At which biaxial strain in the (0001) plane does the density of Cd3TeSe2 (P3m1) reach 5.571 g/cm³, within 0.009 g/cm³? I answer this with MACE-MPA-0+D3(BJ) calculations in MACE. I can only run the calculations at 0, +1, +2 and +3 %, so the answer must be picked from these settings.

My first run, at +2 %, gives 5.447 g/cm³.

With the value too low, I look at what we know: stretching a crystal usually lowers its density. This points me to 0 %, and that run gives 5.569 g/cm³.

This meets the target of 5.571 g/cm³ within the tolerance, and the search stops.